Question: which of 11 crystals that contain nickel has a Young's modulus of 80.7 GPa, within 5.0 GPa? The Young's modulus is calculated for one candidate at a time, with SevenNet-0 in SevenNet.

Known volume per atom values for the candidates, from earlier calculations:

```
candidate,volume per atom (Å³)
Ni2W (Cmcm),12.41
Ni3Ag3Au2Sn4 (P2/m),18.01
Fe5Ni (Cmmm),11.39
YAlNi4 (P-6m2),14.23
CoNi2Ge6 (I4/mmm),15.55
Ni2AuSn3 (P6_3/mmc),19.31
Al4Ni3Cu (P4/mmm),12.41
TaNiSi (half-Heusler),14.89
ZrHfNi6B (P4mm),12.46
Fe2Ni2PdPt3 (Cmmm),13.52
CoNi2RuSi8 (Cm),13.68
```

Earlier results for crystals that contain nickel show that those with a larger volume per atom mostly have a lower Young's modulus. This guides the choice.

First candidate: Ni2AuSn3, with a Young's modulus of 63.6 GPa. The result is below target. Next comes Ni3Ag3Au2Sn4, whose volume per atom is smaller at 18.01 Å³, and it gives 29.4 GPa. The result for Ni3Ag3Au2Sn4 moved away from the target, against the rule of thumb. So the volume per atom is not all that counts. To bring the value up, CoNi2Ge6 is chosen (volume per atom 15.55 Å³, smaller). Result: 51.4 GPa. The result lies below the target. The next candidate therefore has a smaller volume per atom: YAlNi4, at 14.23 Å³, which gives 157.0 GPa. On a linear estimate, the required volume per atom is about 15.18 Å³. The nearest remaining crystal, TaNiSi with 14.89 Å³, gives 83.8 GPa. That matches. Search done after five runs.